Calculations with PBEsol in CP2K are used to answer one question: at which biaxial strain in the (11-20) plane does BaCd2P2 (P-3m1) reach a minimum direct gap of 0.59 eV, within 0.02 eV? Not every setting can be computed. The runs are limited to -3, -1.5, 0, +1.5 and +3 %.

We start at 0 %. The result is 0.73 eV.

The result is too high, but one point alone does not show the direction. A second run at -3 % gives 0.78 eV.

We moved in the wrong direction. So the next run goes to the other side, to +1.5 %, which gives 0.58 eV.

The result lies within the tolerance, so no further runs are needed.